### Selection of crystals of four elements by effective hole mass

The question was which of 11 crystals of four elements had an effective hole mass of 1.59 mₑ, within 0.10 mₑ. It was answered by PBEsol calculations in VASP, one candidate after another.

Before the search, the band gap of each candidate was already known from earlier calculations:

```
candidate   structure  band gap (eV)
Hf2SiSnO8        Cmm2            2.9
Cs2LiInCl4       P4mm            2.9
B3PC6N2            P1            1.6
Mg6TeSeS4          R3            2.6
RbK3Hg2O4        Amm2            2.1
ScAl2BiO6          R3            2.9
Ca6SbPN2       P4/mmm            0.5
YScTi2O7           C2            3.7
Cd2Ge2AsP3         C2            0.5
BaLiTeF        P4/nmm            2.6
ZnPbBi2O6          R3            1.7
```

Among crystals of four elements, a larger band gap mostly went with a larger effective hole mass in earlier results, and the search made use of this.

The search began with BaLiTeF, whose effective hole mass came out as 0.63 mₑ. This was too low, so a crystal with a larger band gap came next: YScTi2O7, with a band gap of 3.7 eV. It gave 1.63 mₑ. The search ended here, since this crystal was the one being looked for.